We look for a band gap of 4.1 eV, to within 0.2 eV, among 9 crystals that contain chlorine, calculating the candidates one by one with PBE+D3(BJ) in CP2K. All structures used here had first been relaxed with PBE.

The mean atomic mass of each candidate is already known and is listed below.

| candidate | structure | mean atomic mass (u) |
|---|---|---|
| NaAuCl2 | P3m1 | 72.7 |
| Ag2BrCl | Fd-3m | 82.8 |
| Rb5H4Cl | I4/mmm | 46.7 |
| Ba4HCl4F3 | I-42m | 62.4 |
| GaCuAsCl | I2_12_12_1 | 60.9 |
| Cs2PbCl6 | Fm-3m | 76.2 |
| Ag2BrCl | R-3m | 82.8 |
| CsKSnCl6 | F-43m | 55.9 |
| LiCl | wurtzite | 21.2 |

Previous results for crystals that contain chlorine point to a simple trend, in which those with a higher mean atomic mass mostly have a smaller band gap. The choice of candidates follows this trend.

1. For the first candidate, Ag2BrCl (R-3m), the calculation gives 0.7 eV.
2. Too low, so we move to a lower mean atomic mass and try Rb5H4Cl (46.7 u). Its result is 2.9 eV.
3. From the last two results, a straight line reaches the target at a mean atomic mass of about 27.0 u. We take LiCl (21.2 u), the nearest remaining candidate, and get 5.9 eV.

After three runs, the search stops without finding the crystal. The rule behind the search places its mean atomic mass between 21.2 u and 46.7 u, and no candidate left untried has a value there. The nearest we came was Rb5H4Cl, with 2.9 eV.